The question is which of 12 crystals with the rock-salt structure has a density of 4.3 g/cm³, to within 0.2 g/cm³. The density is calculated for one candidate at a time with VASP at the PBE level. The table below gives the mean atomic mass of each candidate, which is known in advance.

\begin{tabular}{lr}
\hline
candidate & mean atomic mass (u) \\
\hline
TiS & 40 \\
AgF & 63 \\
HfAs & 127 \\
AgCl & 72 \\
LaN & 76 \\
NbP & 62 \\
BeO & 13 \\
HgTe & 164 \\
TbN & 86 \\
BaSe & 108 \\
CsF & 76 \\
LaTe & 133 \\
\hline
\end{tabular}

Which candidate to try is decided with reference to crystals with the rock-salt structure, for which earlier work shows that a higher mean atomic mass is mostly accompanied by a higher density.

The first candidate is HgTe, whose density comes out at 9.4 g/cm³. The value lies above the target, and AgCl, whose mean atomic mass of 72 u is lower, is tried next. The result is 5.4 g/cm³. On a linear estimate from the last two results, the target corresponds to a mean atomic mass of roughly 47 u. The closest remaining candidate is TiS, at 40 u, which yields 4.3 g/cm³. This is the crystal that was sought, and the search ends after three runs.